For WMo3C4 (Pmm2), the biaxial strain in the (001) plane required to bring the volume per atom to 10.732 Å³, within 0.010 Å³, was established by a series of SevenNet-0 calculations with SevenNet 0.13.0. The available settings are restricted to 0, +0.8, +1.6 and +2.4 %.

A first run at +0.8 % gave 10.601 Å³. The value obtained so far was too low. Since stretching a crystal usually gives it more volume, the search moved to +1.6 %, which gave 10.668 Å³. A linear estimate from the previous two runs suggests +2.36 %. Accordingly, +2.4 % was chosen as the nearest available setting, yielding 10.726 Å³. This result agrees with the target within the tolerance, so that no further runs were required.